The task is to find, among 10 crystals with the wurtzite structure, one whose maximum zone-centre phonon frequency without LO shift is 438 cm⁻¹ to within 10 cm⁻¹. Each candidate is calculated in turn with PBE+D3(BJ) in GPAW.

The table below lists the mean nearest-neighbour distance of each candidate, taken from earlier calculations.

\begin{tabular}{lr}
\hline
candidate & mean nearest-neighbour distance (Å) \\
\hline
HgSe & 2.677 \\
GaSb & 2.649 \\
AlAs & 2.454 \\
CdO & 2.198 \\
CdSe & 2.641 \\
ZnO & 1.985 \\
CuI & 2.594 \\
GaAs & 2.466 \\
InAs & 2.641 \\
HgS & 2.566 \\
\hline
\end{tabular}

Earlier results for crystals with the wurtzite structure show that those with a larger mean nearest-neighbour distance mostly have a lower maximum zone-centre phonon frequency without LO shift. We use this to guide the choice. The first candidate is GaSb, and its maximum zone-centre phonon frequency without LO shift comes out as 225 cm⁻¹. The result is below the target, so the next candidate should have a smaller mean nearest-neighbour distance. We take CdO, whose mean nearest-neighbour distance is 2.198 Å, and get 431 cm⁻¹. This crystal meets the target of 438 cm⁻¹ within the tolerance, so it is the one we were looking for. The search took two runs.